For Y4ZrHfO10 (Amm2), which share of Y replaced by Sc brings the mean nearest-neighbour distance to 2.05 Å, give or take 0.01 Å? We find out by running PBE in VASP. Calculations can be done at 0, 25, 50, 75 and 100 % and at no other settings.

A first run at 25 % comes out at 2.11 Å. This lies above the target. To see which way the value moves, we run at 50 % as well and get 2.09 Å. Going by a straight line through the two latest runs, the target sits at about 100 %. We run at 100 % and obtain 2.05 Å. This is within the tolerance, and no further runs are needed.